**Setting the biaxial strain in the (001) plane to obtain a target band gap for KTaO3 (cubic perovskite)**

In this exercise we ask at which biaxial strain in the (001) plane the band gap of KTaO3 (cubic perovskite) reaches 4.52 eV, within 0.01 eV. We answer the question with PBE0@PBE calculations in GPAW 26.7.0. The crystal structures used here had been relaxed beforehand with r2SCAN. Only -2.4, -1.2, 0, +1.2 and +2.4 % are available as settings for the runs, and any answer must be chosen from among them.

At 0 %, where we start, the calculation gives 4.60 eV.

This is too high, and from a single run we cannot tell which way to go, so we make a second run at -1.2 %. It gives 4.62 eV.

The direction was wrong, so we move to the other side, to +2.4 %. The result is 4.45 eV.

Fitting a straight line through the last two runs, we expect the target at about +0.9 %, so the next run is at +1.2 %, the nearest possible setting. It gives 4.52 eV.

Since the value now falls within the tolerance, no further runs are needed, and the search finishes after four runs.